# Tuning the mean nearest-neighbour distance of Mg2Zn4Se5S (P3m1) by varying the biaxial strain in the (0001) plane

Using VASP with PW91, we search for the biaxial strain in the (0001) plane at which the mean nearest-neighbour distance of Mg2Zn4Se5S (P3m1) equals 2.471 Å within 0.002 Å. The runs are restricted to -0.8, 0, +0.8 and +1.6 %, and no other settings can be used.

We start at 0 %, which gives 2.476 Å. Our value is too high. It is known that stretching a crystal usually moves its atoms apart, so the search continues with −0.8 %. This gives 2.468 Å. Neither −0.8 % nor 0 % gives a result within the tolerance, even though the target of 2.471 Å lies between them and they are adjacent settings. The closest result is that of −0.8 %, namely 2.468 Å, and a linear estimate places the target at about −0.50 %.